## The pressure that gives WMoO6 (P4mm) a chosen lattice parameter c

The task is to find a pressure for WMoO6 (P4mm). At that pressure, the lattice parameter c should be 3.980 Å, within 0.005 Å. Calculations with PBE in VASP answer this. The settings at which a calculation may be performed are restricted to 0, 1.5, 3 and 4.5 GPa.

A first calculation at 0 GPa gives 4.066 Å.

So far the result was too high. It is known that pressure usually shortens the lattice parameters. That pointed to 1.5 GPa as the next setting. The run gave 4.020 Å.

Draw a straight line through the last two results. It meets the target near 2.8 GPa. The closest setting is 3 GPa, which gives 3.989 Å.

The value moved toward the target. It did not reach it. A run at 4.5 GPa, further in the same direction, gives 3.963 Å.

No setting meets the target of 3.980 Å. The target lies between the results for 3 GPa and 4.5 GPa. These two settings are neighbours. Neither result is within the tolerance. The closest is 3 GPa, at 3.989 Å. A straight line between the two results reaches 3.980 Å at about 3.5 GPa.